Using PET-OMat-S in UPET 0.3.1, we look for the pressure that brings the volume per atom of YGa2 (P6/mmm) to 20.84 Å³, within 0.06 Å³. The runs can only be made at the following settings: 0, 1, 2 and 4 GPa.

As a starting point, we take 2 GPa. The result is 20.49 Å³. At this point the value is too low. It is known that pressure lowers the volume per atom, so the search moves to 1 GPa. The result there is 20.83 Å³. Since this is close enough to 20.84 Å³, the search is complete.